Among 9 crystals of space group P6_3/mmc, the aim was to find one with an effective electron mass of 0.818 mₑ, within 0.020 mₑ. Each candidate was calculated separately with r2SCAN+D3(BJ) in VASP.

From earlier calculations, the band gap of every candidate was already known. These values are listed below.

| candidate | band gap (eV) |
|---|---|
| PF5 | 8.5 |
| AsF5 | 5.7 |
| InSe | 0.9 |
| InS | 1.3 |
| GaInS3 | 0.4 |
| InTe | 0.7 |
| MoS2 | 1.0 |
| WS2 | 1.1 |
| MoSe2 | 1.0 |

Earlier results for crystals of space group P6_3/mmc showed that those with a larger band gap mostly had a larger effective electron mass, and this was used to guide the choice of candidates. The first candidate was InTe, with a calculated effective electron mass of 0.282 mₑ. Since the result was below the target, I moved to a larger band gap and took AsF5 (5.7 eV). This gave 0.823 mₑ. The result was within the tolerance, so this crystal was the one looked for.